Which of the crystals that contain silver has the wanted maximum atomic spin moment?

Which of 10 crystals that contain silver has a maximum atomic spin moment of 4.533 μB, within 0.200 μB? We calculate the maximum atomic spin moment with PBE in CP2K, one candidate at a time. Note the two steps: the structures were relaxed with PBEsol, and the properties were calculated afterwards with a different method.

The density of states near the Fermi level of each candidate is known from earlier calculations and is listed below.

```
candidate           DOS within 0.2 eV of the Fermi level (states/eV per atom)
Al4Co2NiAg (Pmmm)                                                       0.393
CoCu2Ag (P2)                                                            0.829
MnGaAgPt (F-43m)                                                        0.426
CoCu5AgPt (Pmm2)                                                        0.909
MnAg2GeTe4 (I-42m)                                                      0.314
TiCrAgS4 (P2/m)                                                         0.127
Al5Ni2AgRu (Pmm2)                                                       0.672
Mn2AgAuAs2 (P-4m2)                                                      0.427
CoAg (WC type)                                                          0.873
MnAgO2 (R-3m)                                                           0.505
```

Among crystals that contain silver, earlier results suggest that the maximum atomic spin moment is mostly smaller when the density of states near the Fermi level is higher. The search makes use of this trend.

First, we calculate CoAg. The result is 1.830 μB. The value lies below the target. We therefore choose a crystal with a lower density of states near the Fermi level, namely Mn2AgAuAs2 (0.427 states/eV per atom), which gives 4.097 μB. From a linear estimate, a density of states near the Fermi level of about 0.341 states/eV per atom should hit the target. Of the remaining crystals, MnAg2GeTe4 is closest at 0.314 states/eV per atom, and its result is 4.474 μB. With a result this close to 4.533 μB, this crystal is the answer, found after three runs.